This search varies the biaxial strain in the (110) plane for Sr2ZrSnO6 (I4/m) until its band gap comes within 0.03 eV of 4.69 eV. Each run uses SCAN in VASP 6.6.1. Structure relaxation precedes these calculations and uses PBEsol. Runs are possible only at -2, -1, 0, +1 and +2 %.

The first try uses 0 % and yields 4.83 eV.

The value is too high. To learn which way it moves, we run at +1 % as well and obtain 4.68 eV.

With this result inside the tolerance, the search ends. It takes two runs in all.

Interpolation between the runs gives about +0.93 % for exactly 4.69 eV.